At what pressure does the mean nearest-neighbour distance of MgTe (wurtzite) reach 2.788 Å, to within 0.004 Å? This question is addressed here by calculations with PBEsol in VASP 6.6.1. The set of settings at which calculations were possible is limited to 0, 1, 2, 3 and 4 GPa.

A first run is made at 3 GPa, giving 2.723 Å. The value obtained so far is too low. Since pressure usually brings the atoms closer together, the next run uses 2 GPa, which gives 2.742 Å. A linear estimate from the last two runs places the target near -0.4 GPa. The closest setting that can be used is 0 GPa, and there the value is 2.788 Å. With this result inside the tolerance, the search is complete after three runs.